### Picking a crystal from crystals that contain phosphorus by its elastic constant C12

Which of 10 crystals that contain phosphorus had an elastic constant C12 of 58.91 GPa, within 3.00 GPa? To find out, we calculated the elastic constant C12 of one candidate at a time, using MACE-MPA-0 in MACE 0.3.16.

Earlier calculations had given us the mean nearest-neighbour distance for each candidate. The table below lists them.

```json
[
  {"candidate": "TiFeP", "structure": "half-Heusler", "mean nearest-neighbour distance (Å)": 2.37},
  {"candidate": "Pb2SbPO6", "structure": "Fm-3m", "mean nearest-neighbour distance (Å)": 2.02},
  {"candidate": "GaSb2P3", "structure": "P-6m2", "mean nearest-neighbour distance (Å)": 2.53},
  {"candidate": "CsTi2P2", "structure": "I4/mmm", "mean nearest-neighbour distance (Å)": 2.73},
  {"candidate": "Al5P4N", "structure": "R3m", "mean nearest-neighbour distance (Å)": 2.24},
  {"candidate": "Ga2In2Sb3P", "structure": "R3m", "mean nearest-neighbour distance (Å)": 2.66},
  {"candidate": "Al2PN", "structure": "R3m", "mean nearest-neighbour distance (Å)": 2.03},
  {"candidate": "Al3Ga4As6P", "structure": "I-4m2", "mean nearest-neighbour distance (Å)": 2.46},
  {"candidate": "Mg3Ni3P4", "structure": "P-43m", "mean nearest-neighbour distance (Å)": 2.36},
  {"candidate": "Na3Bi2PS6", "structure": "P-3m1", "mean nearest-neighbour distance (Å)": 2.79}
]
```

We used a trend seen in earlier results for crystals that contain phosphorus: those with a larger mean nearest-neighbour distance mostly had a lower elastic constant C12. This guided which candidate we picked.

As the first candidate we took TiFeP. The result was 167.62 GPa.

Too high. We moved to a crystal with a larger mean nearest-neighbour distance and chose Na3Bi2PS6, at 2.79 Å. Its result was 26.18 GPa.

From a linear estimate through the last two points, the target lay near a mean nearest-neighbour distance of 2.69 Å. The nearest candidate left was Ga2In2Sb3P, with 2.66 Å. Its result was 34.03 GPa.

This was too low, so next we chose a crystal with a smaller mean nearest-neighbour distance: GaSb2P3, whose mean nearest-neighbour distance is 2.53 Å. It gave 59.01 GPa.

That was close enough, and we had found the crystal we were after.